Which of the crystals that contain boron has the wanted longitudinal speed of sound

Goal: a longitudinal speed of sound of 6.51 km/s, to within 0.10 km/s. The candidates are 12 crystals that contain boron. SevenNet-0 calculations in SevenNet 0.13.0 are run for one at a time. The mean atomic mass of each candidate is already known:

| candidate | mean atomic mass (u) |
|---|---|
| GaBAs2 (I-42d) | 57.59 |
| FeNi3B4 (Cm) | 34.40 |
| ZrCoBC (P4/nmm) | 43.24 |
| Al2In3BAs6 (Cm) | 71.56 |
| B2PN (I-42d) | 16.65 |
| GePbB2O6 (R-3) | 39.74 |
| Ga3BP4 (P-43m) | 42.98 |
| Al4BSb3As2 (Cm) | 63.39 |
| InCu2BTe4 (I-4) | 95.39 |
| SiPbB2O6 (R-3) | 35.29 |
| NiPdB (Pmn2_1) | 58.64 |
| GaB3As4 (Pmm2) | 50.23 |

A rule from earlier results applies to crystals that contain boron. Those with a higher mean atomic mass mostly have a lower longitudinal speed of sound. So the mean atomic mass guides the choice.

1. For GaBAs2, the first candidate, the calculation gives 4.84 km/s.
2. This falls short. A lower mean atomic mass should help, so FeNi3B4 is tried. Its mean atomic mass is 34.40 u, its result 6.96 km/s.
3. Linear estimate: mean atomic mass near 39.32 u. Of the remaining crystals, GePbB2O6 is closest (39.74 u). The calculation gives 5.60 km/s.
4. The linear estimate is a mean atomic mass of about 36.17 u. Nearest among the rest is SiPbB2O6, with 35.29 u. Its result is 6.04 km/s.

After four runs, no match has turned up. The guiding rule, together with these results, places the wanted mean atomic mass between 34.40 u and 35.29 u. No candidate left to try lies inside that window. Of all the crystals computed, FeNi3B4 came nearest, with 6.96 km/s.